We searched 11 boron-doped crystals for a maximum gap near the Fermi level of 4.365 eV (tolerance 0.100 eV), calculating one candidate after another with PBEsol in VASP 6.6.1.

From earlier calculations, the candidates have the following distances to the site's neighbours:

```
candidate  crystal structure                     defect  mean distance to neighbours (Å)
Si5Ge                  I-4m2  B-doped, cell of 30 atoms                            2.056
CaSiO3                   P-1  B-doped, cell of 30 atoms                            1.473
MgZn2CdO4                 Pm  B-doped, cell of 32 atoms                            1.527
Ge3N4                  I-43d  B-doped, cell of 28 atoms                            1.597
Hf2Si3C5                P3m1  B-doped, cell of 30 atoms                            2.040
Si2GeN4                   Cc  B-doped, cell of 28 atoms                            1.592
GaN                 wurtzite  B-doped, cell of 36 atoms                            1.654
SnSiO4                  Cmmm  B-doped, cell of 24 atoms                            1.933
Mg2ZnO3                P-3m1  B-doped, cell of 24 atoms                            2.010
Si5GeN8                   Pm  B-doped, cell of 28 atoms                            1.606
SiGe             zinc blende  B-doped, cell of 32 atoms                            2.117
```

The choice is guided by earlier results for boron-doped crystals: in these, a larger distance to the site's neighbours usually comes with a smaller maximum gap near the Fermi level. Starting with B-doped Si2GeN4, we obtain 3.294 eV. The value is too low, so the next candidate, B-doped CaSiO3, has a smaller distance to the site's neighbours (1.473 Å). It yields 4.396 eV. This is the crystal sought, so the search ends here.